## Finding the biaxial strain in the (100) plane that gives Na4BrCl3 (I4/mmm) a wanted minimum direct gap

The question here concerns Na4BrCl3 (I4/mmm): what biaxial strain in the (100) plane brings its minimum direct gap to 5.46 eV, give or take 0.01 eV? Calculations with r2SCAN, carried out in GPAW, provide the answer. The structures used here were not relaxed with the same method but had been relaxed beforehand with PBE. The settings available for the runs are limited to -0.75, 0, +0.75 and +1.5 %.

At 0 %, the initial run gives a value of 5.50 eV. Because the value exceeds the target and one point alone does not reveal the trend, we add a run at +0.75 %, which yields 5.45 eV. This lies within the tolerance of the target, so the search ends here. If we interpolate between the calculated points, the value of exactly 5.46 eV corresponds to roughly +0.600 %.